This entry seeks, among 11 crystals that contain yttrium, one with a longitudinal speed of sound of 4.9 km/s, within 0.1 km/s. The longitudinal speed of sound is calculated for one candidate at a time with PBEsol in VASP. Known values of the mean nearest-neighbour distance from earlier calculations are collected for all candidates here.

```json
[
  {"candidate": "Y3ScAg4", "structure": "Im-3m", "mean nearest-neighbour distance (Å)": 3.061},
  {"candidate": "LaYCl6", "structure": "P-6", "mean nearest-neighbour distance (Å)": 2.834},
  {"candidate": "Y2Sc2O", "structure": "P4/mmm", "mean nearest-neighbour distance (Å)": 2.493},
  {"candidate": "YGaN2", "structure": "R-3m", "mean nearest-neighbour distance (Å)": 2.249},
  {"candidate": "Y2Hf2O7", "structure": "C2/m", "mean nearest-neighbour distance (Å)": 2.006},
  {"candidate": "Rb2LuYMg8Sb8", "structure": "C2/m", "mean nearest-neighbour distance (Å)": 2.907},
  {"candidate": "Y4Hf3TiO14", "structure": "R-3m", "mean nearest-neighbour distance (Å)": 2.071},
  {"candidate": "Y4TeSeO4", "structure": "Cmmm", "mean nearest-neighbour distance (Å)": 2.437},
  {"candidate": "YTaSe4", "structure": "P2/c", "mean nearest-neighbour distance (Å)": 2.566},
  {"candidate": "Y3GaO6", "structure": "R3", "mean nearest-neighbour distance (Å)": 2.087},
  {"candidate": "KYTe2", "structure": "R-3m", "mean nearest-neighbour distance (Å)": 3.170}
]
```

Within crystals that contain yttrium, earlier results link a larger mean nearest-neighbour distance to a lower longitudinal speed of sound in most cases, which guides the choice of candidates.

The search opens with YTaSe4, whose longitudinal speed of sound comes out as 3.7 km/s. With the result too low, Y3GaO6 is chosen for its smaller mean nearest-neighbour distance of 2.087 Å. It returns 6.5 km/s. From a linear estimate the target lies near a mean nearest-neighbour distance of 2.361 Å. Among the candidates left, Y4TeSeO4 at 2.437 Å is closest. It returns 4.9 km/s. This crystal matches the target of 4.9 km/s and is the one that was looked for. The search ends after three runs.